BaTi2PbO6 (Amm2): vary pressure until the lattice parameter b is 5.53 Å (tolerance 0.01 Å). Calculated with PET-MAD-S 1.6 using UPET 0.3.1. Runs are available only at 0, 5, 10 and 20 GPa.

First run at 0 GPa gives 5.68 Å. Value so far is too high. Since pressure usually shortens the lattice parameters, the next setting is 5 GPa, which gives 5.59 Å. From a linear fit to the last two runs, target near 8.3 GPa. Closest setting 10 GPa gives 5.53 Å. That meets the tolerance. No further runs needed.